# Setting the band gap of ZrO2 (P4_2/nmc) by adjusting the biaxial strain in the plane normal to [001]

Problem: find the biaxial strain in the plane normal to [001] for which the band gap of ZrO2 (P4_2/nmc) is 4.17 eV, within 0.02 eV. Method: calculations with PBE, carried out in the unnamed code. Runs are possible at -4.02, -1.39, -0.68, 0, +0.38, +1.13, +1.95, +3.48 and +3.89 % and at no other setting.

The search begins with a run at 0 %, which gives 4.04 eV. This is too low, and a single run does not show which way to go, so a second run is made at +0.38 %. It gives 3.97 eV.

The linear estimate from the last two runs is about −0.71 %. The closest setting we can use is −0.68 %, and there the result is 4.12 eV. The last step went the right way but not far enough, so the next run is at −1.39 %, further on. It gives 4.17 eV. The search is therefore complete after four runs, with the result within the tolerance.

Every calculation mentioned above appears in the table below, listed in the order it was run.

```
strain (%),band gap (eV)
0,4.04
0.38,3.97
-0.68,4.12
-1.39,4.17
```